We determine the share of Ge replaced by Si at which AlGaGeO5 (Pc) has a volume per atom of 12.021 Å³. The tolerance is 0.030 Å³. Calculations use PBE as implemented in the unnamed code. Calculations are available only at 0, 25, 50, 75 and 100 %.

Our first run uses 75 % and returns 11.810 Å³. This is below the target. We probe a second setting, 50 %, to find the trend. The result is 12.029 Å³. This agrees with the target within the tolerance, and the search ends. Interpolating the runs, we estimate that 50.9 % would give exactly 12.021 Å³.